Goal: find the pressure at which Zn2CdHgS4 (P3m1) has a density of 5.404 g/cm³ within 0.030 g/cm³, using MACE-MPA-0 calculations in MACE 0.3.16. Runs are possible only at 0, 2, 4, 6 and 8 GPa.

First run: 0 GPa, giving 5.093 g/cm³. Next is 4 GPa, chosen because pressure raises the density and the value so far is too low. It gives 5.408 g/cm³.

The target of 5.404 g/cm³ is met within the tolerance, and the search is complete after two runs. By interpolation, the setting for exactly 5.404 g/cm³ is roughly 3.95 GPa.